Matching a wanted lattice parameter c in ScSn2BiO6 (Imm2) by changing the pressure

The question is at which pressure the lattice parameter c of ScSn2BiO6 (Imm2) reaches 6.034 Å, within 0.010 Å. I answer it with PBE calculations in VASP. I can run the calculations at 0, 2, 4 and 6 GPa and at no other settings.

I start at 0 GPa and get 6.249 Å. At this point the result is too high, and pressure usually shortens the lattice parameters. That points to 2 GPa, and the run there gives 6.116 Å.

A straight line through the last two runs reaches the target at about 3.2 GPa. The nearest setting available is 4 GPa, and it gives 6.028 Å. That result is close enough to 6.034 Å, and the search ends after three runs.